**The maximum zone-centre phonon frequency without LO shift of crystals with the zinc-blende structure and the choice of one crystal to match a target**

Out of 11 crystals with the zinc-blende structure, the aim was to find one with a maximum zone-centre phonon frequency without LO shift of 348.29 cm⁻¹, allowing 20.00 cm⁻¹. Candidates were calculated one after another with SCAN in VASP 6.6.1. Each candidate's volume per atom had been calculated earlier. The values were as follows.

<table>
<tr><th>candidate</th><th>volume per atom (Å³)</th></tr>
<tr><td>BeO</td><td>6.8</td></tr>
<tr><td>MgS</td><td>22.4</td></tr>
<tr><td>InAs</td><td>28.2</td></tr>
<tr><td>HfC</td><td>15.6</td></tr>
<tr><td>AlAs</td><td>22.8</td></tr>
<tr><td>BeTe</td><td>22.4</td></tr>
<tr><td>ZnTe</td><td>28.2</td></tr>
<tr><td>GaAs</td><td>22.7</td></tr>
<tr><td>GaSb</td><td>28.8</td></tr>
<tr><td>BP</td><td>11.6</td></tr>
<tr><td>HgS</td><td>25.7</td></tr>
</table>

The choice was guided by earlier results for crystals with the zinc-blende structure: among them, a larger volume per atom mostly came with a lower maximum zone-centre phonon frequency without LO shift. For the first candidate, GaAs, the calculation gave 262.78 cm⁻¹. Since the value was below the target, the search moved to a smaller volume per atom with MgS, at 22.4 Å³, which gave 343.36 cm⁻¹. The value was close enough to 348.29 cm⁻¹, and the search stopped with this crystal.